## Candidates for a target mean nearest-neighbour distance among crystals that contain gallium

Among 14 crystals that contain gallium, a crystal with a mean nearest-neighbour distance of 2.1050 Å ± 0.0200 Å is sought. Candidates are calculated one by one with MACE-MPA-0 in MACE.

For all candidates the mean atomic mass is available in advance, as listed below.

| candidate | structure | mean atomic mass (u) |
|---|---|---|
| MnGa2Mo | P2_1/m | 72.6 |
| Sc3AlGa2N6 | C2/m | 32.1 |
| Al3Ga2AsP4 | Imm2 | 41.9 |
| YSc2Ga2InN6 | C2 | 43.1 |
| MgGa3 | Cu3Au type | 58.4 |
| ZnGaIn3CdO8 | R3m | 51.4 |
| Ga8P7N | Fm-3m | 49.3 |
| GaInCu2O4 | P-3m1 | 47.0 |
| Al2Ga4As5P | P3m1 | 61.5 |
| Al2Ga2PdGe | R3m | 62.1 |
| MgGa4CdO8 | F-43m | 38.8 |
| NbGaC2 | R3m | 46.7 |
| Al2Ga6SbAs7 | P3m1 | 69.9 |
| Al2Ga3InAs6 | P3m1 | 69.0 |

In earlier results for crystals that contain gallium, mean atomic mass and mean nearest-neighbour distance mostly rise together, with a higher mean atomic mass corresponding to a larger mean nearest-neighbour distance. Candidates are chosen accordingly.

The search begins with Al2Ga3InAs6, for which the calculated mean nearest-neighbour distance is 2.4943 Å.

The value is above the target. The next candidate, ZnGaIn3CdO8, has a lower mean atomic mass (51.4 u) and gives 2.0893 Å.

This crystal satisfies the tolerance for the target value 2.1050 Å, which ends the search after two runs.